Goal: a band gap of 1.82 eV for GaCuO2 (P6_3/mmc), within 0.01 eV, set by biaxial strain in the (0001) plane. All runs are GLLB-SC calculations in GPAW. Before the calculations, each structure was relaxed with PBE. Runs are possible only at -0.8, 0, +0.8 and +1.6 %.

At 0 %, the result is 1.86 eV. This is too high, and one run does not show which direction lowers it. A second run at +1.6 % gives 1.78 eV. A linear estimate from the last two runs puts the target at about +0.80 %. The run at +0.8 %, the closest setting, gives 1.82 eV. The result lies within the tolerance, and no further runs are needed.

All runs are collected in the following table in the order of execution.

```
strain (%),band gap (eV)
0,1.86
1.6,1.78
0.8,1.82
```